The biaxial strain in the (100) plane at which Ti3NbO8 (C2/m) attains a strain normal to the plane of −3.1 %, within 0.3 %, is sought through calculations with PET-MAD-S 1.6 in UPET 0.3.1. Results are available solely for -2.4, -1.2, +1.2 and +2.4 %.

A first calculation at −1.2 % yields 1.5 %. The value so far is too high. Since a crystal that is stretched in a plane usually gets thinner across it, the next run uses +1.2 %, which gives −1.7 %. A linear estimate places the target at about +2.2 %. The run at the nearest setting, +2.4 %, yields −3.3 %. The target of −3.1 % is thus met within the tolerance.

A complete list of the runs, in the order made, follows.

```
strain (%)  normal strain (%)
−1.2                      1.5
1.2                      −1.7
2.4                      −3.3
```